# Selection of a candidate from crystals of space group I4/mmm that contain hafnium on the basis of Drude plasma energy

This section describes a search among 10 crystals of space group I4/mmm that contain hafnium for a Drude plasma energy of 3.7 eV (tolerance 0.1 eV). Candidates were calculated sequentially with r2SCAN in the unnamed code. The table below gives the volume per atom of each candidate, taken from earlier calculations.

```
candidate  volume per atom (Å³)
HfAl3                    17.023
Hf2Pd                    19.269
HfCo2Si2                 13.068
Zr2HfCN2                 12.216
LiHf2                    20.886
Hf2TaC3                  11.964
Zr2HfN3                  11.913
HfCu2Si2                 14.020
HfNi2Si2                 13.343
HfTi2N3                  10.338
```

For crystals of space group I4/mmm that contain hafnium, earlier calculations indicate that the Drude plasma energy is mostly lower where the volume per atom is larger. This relation informed the order in which candidates were examined. Starting with Hf2Pd, the calculated Drude plasma energy is 4.8 eV. As the result exceeds the target, we turned to LiHf2, whose volume per atom is larger (20.886 Å³). The calculated value is 3.6 eV. The search is thus completed with LiHf2, whose value of 3.6 eV meets the target, after two runs.